The question was at which biaxial strain in the (001) plane the volume per atom of TiPd2IrSi4 (Pm) would reach 14.351 Å³, within 0.020 Å³, and we answered it with PBEsol calculations in VASP. Only the settings -2, -1, 0, +1 and +2 % are admissible for the calculations.

We opened with a run at 0 %. It returned 14.104 Å³.

Since stretching a crystal usually gives it more volume, and our value was too low, we went to +2 % next. It came out at 14.344 Å³. That was within the tolerance, so we stopped there.